To find a minimum direct gap of 0.93 eV within 0.03 eV among 10 crystals that contain selenium, candidates are calculated one at a time with PBE+D3 in CP2K. Prior to these calculations, the structures were relaxed with r2SCAN+D3(BJ). Known values of mean atomic mass for the candidates are given below.

```
candidate       structure  mean atomic mass (u)
Sn2SeS3                Cm                 68.76
Sn3Se4S2             P3m1                 81.79
Ga4In2SeS5             Cm                 62.32
SnSeS                  Pm                 76.58
InSe                 C2/m                 96.90
Al4Se3S              P3m1                 47.11
Ga4TeSe3             P2/m                 80.43
Ga2In2TeSe3          P3m1                 91.70
In2SeS                 Pm                 85.17
Al2Ga6Te3Se3S2         Pm                 72.26
```

Since earlier results for crystals that contain selenium show that a higher mean atomic mass mostly goes with a smaller minimum direct gap, the choice follows this trend. The search begins with Al4Se3S, with a minimum direct gap of 2.14 eV. This is too high, so a crystal with a higher mean atomic mass follows: Ga4TeSe3 (80.43 u), which gives 0.68 eV. A linear estimate from the last two results places the target at a mean atomic mass of about 74.72 u. The closest remaining candidate is SnSeS, at 76.58 u, which gives 0.94 eV. The search therefore ends here, with this crystal as the one sought.